At what pressure would the volume per atom of Cu5AuSn6 (P-3m1) reach 18.31 Å³, within 0.08 Å³? Calculations with SevenNet-l3i5 in SevenNet were used to find out. Only a fixed set of settings was available for the simulations: 0, 2, 4 and 8 GPa.

A first calculation at 0 GPa yielded 20.00 Å³. With the current value too high, the search drew on a basic fact: pressure lowers the volume per atom. Following it, the next run was made at 4 GPa and gave 19.07 Å³.

A linear estimate from the last two runs put the target near 7.3 GPa, so the run was made at 8 GPa, the closest setting available. It gave 18.35 Å³. The value was within the tolerance of the target, which ended the search after three runs.

For reference, the runs appear below in the sequence in which they were performed.

| pressure (GPa) | volume per atom (Å³) |
|---|---|
| 0 | 20.00 |
| 4 | 19.07 |
| 8 | 18.35 |